# What biaxial strain in the (001) plane gives Mo4SiGe7 (Pm) the mean nearest-neighbour distance we want?

The aim is to find the biaxial strain in the (001) plane that gives Mo4SiGe7 (Pm) a mean nearest-neighbour distance of 2.570 Å, within 0.001 Å. This is worked out with a series of calculations using PET-OMAD-S in UPET 0.3.1. The choice is limited to the settings that can actually be calculated, namely -0.5, 0, +0.5 and +1 %.

The first run, at +1 %, gives 2.575 Å. The value so far is too high. Since stretching a crystal usually moves its atoms apart, the next setting to try is 0 %, which gives 2.564 Å. A straight line through the last two runs reaches the target at about +0.55 %. The nearest available setting is +0.5 %, which gives 2.570 Å. With this result inside the tolerance, the search is complete after three runs.

The table below lists every run described above, in the order in which they were made.

```
strain (%)  mean nearest-neighbour distance (Å)
1                                         2.575
0                                         2.564
0.5                                       2.570
```